The search covers 13 crystals of space group I-42m that contain oxygen, looking for a density of 8.309 g/cm³ with a tolerance of 0.200 g/cm³. Each candidate is calculated separately with SevenNet-l3i5 in SevenNet 0.13.0.

Each candidate comes with a known mean atomic mass, listed here.

```
candidate,mean atomic mass (u)
BaRu2PbO6,64.27
KLaHf2O6,63.10
SrHf2PbO6,74.78
Rb3NbO8,39.78
SrRu2PbO6,59.30
SrSn2PbO6,62.82
Y2ZrPbO6,57.22
CaRu2PbO6,54.54
GeSn3O8,46.40
LiScZr2O6,33.03
ZrHf2SnO8,57.91
BaSc2ZrO6,41.45
KNb2BiO6,52.99
```

Within crystals of space group I-42m that contain oxygen, those with a higher mean atomic mass have mostly shown a higher density in earlier results, and the selection follows this rule. Calculation starts with LiScZr2O6, whose density comes out at 4.256 g/cm³. The value is too low, which points to a higher mean atomic mass. The next candidate, SrSn2PbO6 at 62.82 u, gives 7.519 g/cm³. The last two results, taken along a straight line, suggest a mean atomic mass of roughly 70.03 u. Among the candidates left, SrHf2PbO6 with 74.78 u is the closest match and gives 8.837 g/cm³. Since the result exceeds the target, the next choice is BaRu2PbO6, whose mean atomic mass of 64.27 u is lower. It yields 8.150 g/cm³. The search therefore ends here, with this crystal as the one sought.